Here we look for a strain along [11-20] under uniaxial stress that brings the minimum direct gap of WMoSe2S2 (P3m1) to 1.63 eV. The tolerance is 0.01 eV. The runs use GLLB-SC in GPAW. The structures used here come from an earlier relaxation with PBE+D3(BJ). Only a fixed set of settings can be run: -1, 0, +1 and +2 %.

The first try is at 0 %, and it gives 1.73 eV.

That is too high. One run does not tell us which way to go, so we try a second setting, -1 %. It gives 1.78 eV.

From the last two runs, a linear estimate puts the target at about +2.0 %. We take +2 %, the closest available. It gives 1.63 eV.

The search ends here, after three runs, since this result meets the target within the tolerance.

All the runs above are gathered in the next table. The order is the order in which they were run.

\begin{tabular}{lr}
\hline
strain (\%) & minimum direct gap (eV) \\
\hline
0 & 1.73 \\
-1 & 1.78 \\
2 & 1.63 \\
\hline
\end{tabular}